The question was at which thickness of a film with (100) faces the work function of HfTiSi2 (Pmn2_1) reaches 3.85 eV, within 0.02 eV. It was answered by calculations with PBEsol in VASP. Calculations are restricted to the settings 3.7, 5.5, 7.4 and 9.2 Å, and no others can be run.

The first run, at 3.7 Å, gave 4.21 eV. Since the first run already used an extreme setting and its value came out too high, the search could only continue in one direction. The next run was made at 5.5 Å, which gave 4.01 eV. The direction was right but the step too short, so the search went on to 7.4 Å, which gave 3.84 eV. This agrees with the target of 3.85 eV within the tolerance. In total, three runs were made.